Out of 11 crystals that contain zinc, we want the one with a bulk modulus of 52 GPa, within 5 GPa. Candidates are calculated in turn with SevenNet-l3i5, using SevenNet.

Earlier calculations give the mean nearest-neighbour distance of each candidate. The table below lists them.

<table>
<tr><th>candidate</th><th>mean nearest-neighbour distance (Å)</th></tr>
<tr><td>Zn2Be2TeSe3 (Pmm2)</td><td>2.3549</td></tr>
<tr><td>Mg3ZnSe4 (Pm-3m)</td><td>2.7393</td></tr>
<tr><td>ZnTe (P6_422)</td><td>2.7162</td></tr>
<tr><td>CaZn4CdO6 (Cm)</td><td>2.0302</td></tr>
<tr><td>Mg2ZnCd3Te6 (P31m)</td><td>2.7808</td></tr>
<tr><td>ZnCd2HgTe4 (P3m1)</td><td>2.8047</td></tr>
<tr><td>Mg2ZnAl2Si3N8 (Pm)</td><td>1.8235</td></tr>
<tr><td>MgZn2SiO5 (P4/nmm)</td><td>1.8202</td></tr>
<tr><td>MgZn2HgTe4 (I-42m)</td><td>2.7304</td></tr>
<tr><td>Mg2Zn2Cd2SO5 (Cm)</td><td>2.0609</td></tr>
<tr><td>Zn2GaIn3O8 (Cm)</td><td>2.0290</td></tr>
</table>

Among crystals that contain zinc, a larger mean nearest-neighbour distance has mostly gone with a lower bulk modulus in earlier results. That guides which candidate we try.

The first calculation, for MgZn2SiO5, gives a bulk modulus of 151 GPa. That is too high, so the next pick has a larger mean nearest-neighbour distance: ZnTe, at 2.7162 Å. It gives 49 GPa. That is close enough to 52 GPa. This crystal is the answer, and the search took two runs.